For Co8Si3Ge (Pm), the mean nearest-neighbour distance should be 2.3333 Å, within 0.0006 Å. Which biaxial strain in the (001) plane gives this? MACE-MPA-0 calculations in MACE are used to find out. The available settings are 0, +0.5, +1 and +1.5 %, and no others.

Start at 0 %. The result is 2.3222 Å.

The value so far is too low. We know that stretching a crystal usually moves its atoms apart. So the next setting is +1 %. It gives 2.3308 Å.

The last two runs give a straight line. It reaches the target at about +1.29 %. We run at +1.5 %, the nearest setting, and get 2.3333 Å.

The result is close enough to 2.3333 Å. The search ends after three runs.

For reference, the table below shows each run in turn.

| strain (%) | mean nearest-neighbour distance (Å) |
|---|---|
| 0 | 2.3222 |
| 1 | 2.3308 |
| 1.5 | 2.3333 |